## Search among crystals of space group R3m for a target effective hole mass

We search 8 crystals of space group R3m for an effective hole mass of 0.26 mₑ within 0.01 mₑ. The effective hole mass of each candidate is calculated separately with PBE+D3 in Quantum ESPRESSO. All crystal structures had previously been relaxed using PBEsol. We list the minimum direct gap of the candidates in the table below. The values are taken from earlier calculations.

```
candidate    minimum direct gap (eV)
SiC                            3.272
Al2AsP                         2.225
Al3In4As4P3                    0.497
Cd5SeS4                        0.747
AlBP2                          1.494
Zn3Cd2Se2S3                    0.850
Zn3Be2Se2S3                    2.110
NaAgBrCl                       2.359
```

We rely on a trend found in earlier results for crystals of space group R3m. A larger minimum direct gap there mostly comes with a larger effective hole mass. This trend informs which candidate to try. Candidate 1 is Zn3Cd2Se2S3. Its effective hole mass is 0.36 mₑ. Since the value is too high, Al3In4As4P3 is taken next for its smaller minimum direct gap of 0.497 eV. The result is 0.16 mₑ. A linear estimate from the last two results places the target near a minimum direct gap of 0.673 eV. The closest remaining candidate is Cd5SeS4, at 0.747 eV, which gives 0.32 mₑ. By the search rule and the results so far, the wanted crystal should have a minimum direct gap from 0.497 eV to 0.747 eV. Among the untried candidates, none has a minimum direct gap in this range. The search therefore ends here. The closest result is 0.32 mₑ, obtained for Cd5SeS4.